**Target density for CrFeNi2 (Pmmm): a search over biaxial strain in the (001) plane**

The aim is to find the biaxial strain in the (001) plane at which CrFeNi2 (Pmmm) has a density of 8.048 g/cm³, to within 0.020 g/cm³. I use PBE in VASP 6.6.1. Available settings: -1.6, -0.8, 0, +0.8 and +1.6 %. Calculations at other settings are not possible.

The first run, at 0 %, gives 8.256 g/cm³. My current result is too high, and stretching a crystal usually lowers its density. I therefore chose +1.6 % and obtained 8.060 g/cm³. It matches the target of 8.048 g/cm³ within the tolerance. Search complete.